### Setting the band gap of ZnTe (zinc blende) by variation of biaxial strain in the (001) plane

Target for this series: a band gap of 1.14 eV for ZnTe (zinc blende), within 0.01 eV, by adjusting the biaxial strain in the (001) plane. Calculations are done with PBE+D3 in SIESTA. No settings other than 0, +0.75, +1.5 and +2.25 % could be computed in this series.

The first run, at 0 %, gave 1.28 eV.

Because the first run was made at the extreme setting and its result was too high, the search can proceed in one direction only. The run at +0.75 % followed and gave 1.21 eV.

A linear estimate from the last two results places the target near +1.50 %. The run at +1.5 %, the closest setting available, gave 1.14 eV.

This result falls within the accepted tolerance around the target of 1.14 eV. No further setting was tested.